Search over biaxial strain in the (100) plane for a set volume per atom in SiO2 (P2_12_12_1)

We want the biaxial strain in the (100) plane that brings the volume per atom of SiO2 (P2_12_12_1) to 15.479 Å³, give or take 0.060 Å³. Calculations with PET-OMAD-S, run in UPET, are used to find it. Worth bearing in mind that runs are limited to -1.5, -0.75, 0, +0.75 and +1.5 %.

At 0 % the calculation returns 14.885 Å³. Current result too low. Physically, stretching a crystal usually gives it more volume. That points towards +1.5 %, which returns 15.453 Å³. That is near enough to 15.479 Å³. Search finished after two runs.